The search covers 13 crystals that contain niobium, looking for a formation energy of −0.47 eV/atom within 0.08 eV/atom, and each candidate is calculated individually with PBEsol in the unnamed code.

Earlier calculations already give the volume per atom for every candidate, as listed here:

```
candidate     structure  volume per atom (Å³)
TaNb4CN4           P3m1                10.761
NbBi2O6            Pbca                13.467
NbV2As             Ama2                14.063
Nb6AlSnC2         Fm-3m                15.784
LiNbCoO4         P4_322                10.675
NbPb2BiO6        P4/mmm                14.979
HfTi2Nb3C3N3         Cm                10.603
NbAl5             P-3m1                16.608
Zr2Nb2CN3          P4mm                11.297
Nb2Ni            I4/mcm                15.242
Ta2NbPO10          Pmm2                11.388
NbMo             P4/mmm                16.315
Li4NbAu3O8         C2/m                11.462
```

Earlier results for crystals that contain niobium show that those with a larger volume per atom mostly have a higher formation energy, which helps guide the choice of the next candidate.

The search begins with HfTi2Nb3C3N3, for which the formation energy is −1.23 eV/atom.

Being too low, this calls for a candidate with a volume per atom that is larger. NbV2As, at 14.063 Å³, gives −0.43 eV/atom.

The calculation for NbV2As gives −0.43 eV/atom, which satisfies the target, and the search ends after two runs.